This section searches 15 crystals of space group P-6m2 that contain nitrogen for a crystal with a lattice parameter a of 3.38 Å, to within 0.04 Å. Each candidate in turn is calculated in VASP with r2SCAN+rVV10.

The following table gives the mean atomic mass, known already, for all candidates.

```
candidate,mean atomic mass (u)
B3SbN2,30.4
ZnSnN2,53.0
In2IN,92.6
ZrTiN2,41.8
ZrHfN2,74.4
AlB3N4,14.4
AlN,20.5
Ga2IN,70.1
InN,64.4
B3AsN2,22.6
Ga2BrN,58.3
InBPN,42.7
BN,12.4
GaBAsN,42.4
GaN,41.9
```

In the search that follows, one guide is the trend seen earlier for crystals of space group P-6m2 that contain nitrogen: where the mean atomic mass is higher, the lattice parameter a is mostly larger as well.

We begin with AlB3N4, which gives 2.70 Å.

Being too low, the value points to a higher mean atomic mass. Accordingly, InN (64.4 u) is calculated next, giving 3.62 Å.

A straight line through the last two results puts the target at a mean atomic mass of about 51.4 u. Of the crystals left, ZnSnN2 comes nearest, at 53.0 u, and gives 3.43 Å.

A linear estimate from the two latest results places the target near a mean atomic mass of 50.0 u. Among the remaining candidates, InBPN (42.7 u) is closest, and its result is 3.41 Å.

Since this falls within the tolerance, the search is complete and this crystal is the answer.